# Finding the biaxial strain in the (111) plane that gives ZnSe (zinc blende) a specified minimum direct gap

For ZnSe (zinc blende), the biaxial strain in the (111) plane is sought at which the minimum direct gap equals 2.354 eV within a tolerance of 0.020 eV. The calculations are done with TASK in GPAW. Prior to the calculations, each crystal structure had been relaxed with PBE. The settings for which runs can be made are limited to 0, +1, +2 and +3 %. Values between or beyond these cannot be calculated.

Starting at 0 %, the calculation gives 2.696 eV.

The first run, at the extreme setting, gave a value that was too high, which leaves only one direction open. The run at +2 % comes next and yields 2.462 eV.

A linear estimate from the last two results places the target at about +2.9 %. The closest setting available, +3 %, gives 2.355 eV.

This lies within the tolerance of the target value, and no further runs are needed.